We sought which of 13 films that contain tin has a work function of 4.60 eV, within 0.03 eV, calculating the work function one candidate at a time with PBEsol in the unnamed plane-wave code.

The mean nearest-neighbour distance of each candidate is known from earlier calculations and is listed in the following table.

| candidate | crystal structure | film | mean nearest-neighbour distance (Å) |
|---|---|---|---|
| AuSn2(001) | Pbca | 17.7 Å | 2.719 |
| HfSi2Ge2SnN8(100) | – | 14 Å, Hf at the surface | 1.807 |
| MgAu2Sn2Pb(11-20) | R3m | 4.6 Å | 2.734 |
| Al2Cu2Sn(010) | – | 9 Å, Sn at the surface | 2.551 |
| PtSnTe4(100) | C2/m | 16.4 Å | 2.749 |
| AuSn4(010) | – | 12 Å, Sn at the surface | 2.832 |
| Al2Sn(11-20) | P6_222 | 11.2 Å | 2.839 |
| GeSn2C(100) | Pmn2_1 | 5.8 Å | 2.289 |
| Nb4Sn3(101) | I4/mmm | 7.0 Å | 2.742 |
| Na3Sn(100) | I4/mmm | 9.6 Å | 3.194 |
| Si3GeSnC3(11-20) | R3m | 5.0 Å | 1.926 |
| Ti5Sn2Sb8(101) | – | 11 Å, Sn at the surface | 2.780 |
| CuAuSn8(100) | C222 | 12.9 Å | 2.700 |

In earlier results for films that contain tin, crystals with a larger mean nearest-neighbour distance mostly had a smaller work function, which guides the selection here.

1. For the first candidate, AuSn4(010), the calculation gives 4.07 eV.
2. With the result below the target, we turned to GeSn2C(100), whose mean nearest-neighbour distance of 2.289 Å is smaller, and found 4.42 eV.
3. On a linear estimate, the target should be met at a mean nearest-neighbour distance near 2.010 Å. Si3GeSnC3(11-20), with a mean nearest-neighbour distance of 1.926 Å, is the nearest of the remaining crystals and gives 4.58 eV.

This matches the target of 4.60 eV within the tolerance, so this crystal is the one in question.